Using MACE at the MACE-MPA-0 level, I search for the share of Br replaced by I that brings the mean nearest-neighbour distance of MgFeBr3Cl (single layer) to 2.687 Å, with a tolerance of 0.008 Å. Calculations were feasible at 0, 66.7, 83.3 and 100 % and at no other setting.

I start at 66.7 % and obtain 2.654 Å.
This is too low, and a single run does not show which direction to take, so I run a second calculation at 83.3 %. It gives 2.670 Å.
The last step helped but did not go far enough. A run further on, at 100 %, yields 2.709 Å.
I could not find a setting that reaches 2.687 Å within the tolerance. The neighbouring settings 83.3 % and 100 % bracket the target, yet both miss it. I report 83.3 % as the closest, at 2.670 Å, and a straight line between the two results crosses the target at roughly 91 %.